Screening crystals that contain oxygen for a target shear modulus

Among 10 crystals that contain oxygen, a crystal is sought whose shear modulus equals 34 GPa to within 3 GPa. Candidates are calculated one after the other with MACE-MPA-0 in MACE. The following table lists the formation energy of the candidates, taken from earlier calculations.

| candidate | structure | formation energy (eV/atom) |
|---|---|---|
| Cu4SiGeSn2O12 | R3 | -1.36 |
| Al4GaCuO8 | F-43m | -2.61 |
| Zr2HfTiSi4O16 | C2 | -3.13 |
| LaSc2BiO6 | P-3m1 | -3.05 |
| Zn4Cd3CuO8 | Cm | -1.25 |
| Zn2CdCu2O5 | R3m | -1.01 |
| Au2GeO2 | C2/c | -0.50 |
| MgZnSnO4 | Pmc2_1 | -2.01 |
| Hf2SiGeO8 | Pm | -2.89 |
| TaCuO3 | R-3c | -2.14 |

The choice is guided by earlier results for crystals that contain oxygen, in which those with a higher formation energy mostly have a lower shear modulus.

The first crystal calculated is Cu4SiGeSn2O12, with the result 56 GPa.

As the value exceeds the target, the next candidate is chosen with a higher formation energy. This is Au2GeO2 (-0.50 eV/atom), which yields 17 GPa.

A straight line through the last two results puts the target at a formation energy of about -0.87 eV/atom. Zn2CdCu2O5 comes nearest among those left, at -1.01 eV/atom. It gives 24 GPa.

The result lies below the target. Moving to a lower formation energy, the next candidate is Zn4Cd3CuO8, at -1.25 eV/atom, and it gives 26 GPa.

After four runs, no crystal satisfying the criterion has been found. The results obtained and the rule that directed the search indicate a formation energy in the range from -1.36 eV/atom to -1.25 eV/atom for the wanted crystal. No candidate that has not yet been tried lies in this range. The nearest value recorded is 26 GPa, for Zn4Cd3CuO8.